Screening of crystals with the wurtzite structure for a specified maximum zone-centre phonon frequency without LO shift

Among 9 crystals with the wurtzite structure, a crystal with a maximum zone-centre phonon frequency without LO shift of 260.81 cm⁻¹, within 20.00 cm⁻¹, was sought by calculating the maximum zone-centre phonon frequency without LO shift of one candidate after another with CHGNet 0.3.0 in the chgnet package.

For each candidate, the volume per atom had already been calculated. These values are as follows.

| candidate | volume per atom (Å³) |
|---|---|
| HgSe | 30.83 |
| LiCl | 21.57 |
| CuH | 8.06 |
| SiSn | 27.76 |
| GaAs | 23.97 |
| SiC | 10.51 |
| HgS | 26.99 |
| InAs | 29.73 |
| ZnO | 12.40 |

The choice was guided by earlier results for crystals with the wurtzite structure, in which a larger volume per atom usually accompanied a lower maximum zone-centre phonon frequency without LO shift. Starting with ZnO, the calculation gives a maximum zone-centre phonon frequency without LO shift of 473.30 cm⁻¹. Since the value exceeds the target, the next candidate is LiCl, whose volume per atom is larger at 21.57 Å³. Its result is 290.19 cm⁻¹. The straight line connecting the two most recent results reaches the target at a volume per atom of about 23.04 Å³, so GaAs, with 23.97 Å³, is calculated next. It gives 109.01 cm⁻¹. The search ended without a match. Taken together, the results and the rule that guided the search place the sought crystal at a volume per atom between 21.57 Å³ and 23.97 Å³, yet none of the remaining candidates falls within that interval. The closest value obtained was that of LiCl, at 290.19 cm⁻¹.